## Share of Se replaced by S and the effective electron mass of Se (P3_221)

Search log for Se (P3_221): which share of Se replaced by S gives an effective electron mass of 0.663 mₑ, with a tolerance of 0.200 mₑ? Each point is a PBE+D3(BJ) calculation in GPAW. Of all possible settings, only 0, 33.3, 44.4 and 100 % can be used in a run.

Run 1, at 33.3 %, comes out at 0.192 mₑ.
The value lies below the target. Since one run cannot tell which direction helps, a second is made at 0 %, with 0.091 mₑ.
Next comes 100 %, on the other side, because the previous step led away from the target. It yields 1.254 mₑ.
From the last two runs, a linear estimate gives roughly 49 %. The closest setting that can be run is 44.4 %, and it yields 0.222 mₑ.
Between the neighbouring settings 44.4 % and 100 % the result passes 0.663 mₑ, but neither run lands within tolerance. Best available is 44.4 % (0.222 mₑ). Interpolating linearly gives about 68 %.

The table below collects every run so far, in order of execution.

```
share replaced (%)  electron mass (mₑ)
33.3                             0.192
0                                0.091
100                              1.254
44.4                             0.222
```